## Tuning the density of SiC (wurtzite) by share of Si replaced by Sn

Calculations with PBEsol in VASP 6.6.1 were used to determine at which share of Si replaced by Sn the density of SiC (wurtzite) came to 3.772 g/cm³, within 0.200 g/cm³. The calculations were restricted to the settings 0, 16.7, 66.7, 83.3 and 100 %, and no other values were accessible.

The search began at 16.7 %, which gave 4.115 g/cm³. The value lay above the target, but one run did not indicate the direction of change. A second run at 83.3 % gave 6.474 g/cm³. Drawing a straight line through the last two results placed the target near 7 %. The closest setting available was 0 %, and it gave 3.214 g/cm³. No setting met the tolerance. The neighbouring settings 0 % and 16.7 % bracketed the target of 3.772 g/cm³, and the nearer result came from 16.7 %, at 4.115 g/cm³. Linear interpolation between them placed the target at about 10 %.